At which strain along [0001] under uniaxial stress does the mean nearest-neighbour distance of Li2Si (R-3m) reach 2.468 Å, within 0.002 Å? This is answered by calculations with PBEsol in GPAW. For this question, the available settings are -3, -2, -1 and 0 % only.

The first run, at 0 %, gives 2.506 Å. Result so far: too high. Physical basis for the next step: stretching a crystal usually moves its atoms apart. Next setting: -2 %, giving 2.479 Å. A straight line through the last two runs reaches the target at about -2.8 %. The nearest available setting is -3 %, which gives 2.467 Å. The target is reached within the tolerance after three runs, and the search ends here.

For reference, the runs described so far are listed below in chronological order.

| strain (%) | mean nearest-neighbour distance (Å) |
|---|---|
| 0 | 2.506 |
| -2 | 2.479 |
| -3 | 2.467 |